At which biaxial strain in its plane does the mean nearest-neighbour distance of Ge2BiSbS5 (single layer) reach 2.681 Å, within 0.001 Å? Calculations with PBEsol in VASP answer this. Only a discrete set of settings can be examined here, namely 0, +0.75, +1.5 and +2.25 %.

Starting at +1.5 %, we find 2.696 Å. It helps here to recall that stretching a crystal usually moves its atoms apart. The value obtained so far is too high, so the next run uses +0.75 %, on the side this indicates, and yields 2.689 Å. Drawing a straight line through the last two results, we expect the target at about -0.11 %. The closest setting we can use is 0 %. It gives 2.681 Å. That is within the tolerance, and the search stops here.